## Ru (hcp): finding the pressure that gives a chosen c-axis Drude plasma energy

For Ru (hcp), the c-axis Drude plasma energy depends on the pressure. Runs with PBE in VASP are used to find where it equals 9.69 eV, within 0.02 eV. Runs are possible at 0, 4, 8 and 16 GPa and at no other setting.

The first run, at 8 GPa, gives 9.50 eV. The result lies below the target. A single run cannot reveal the trend, so the next run is at 16 GPa. The value there is 9.69 eV. The result falls within the tolerance around the target. The search is complete after two runs.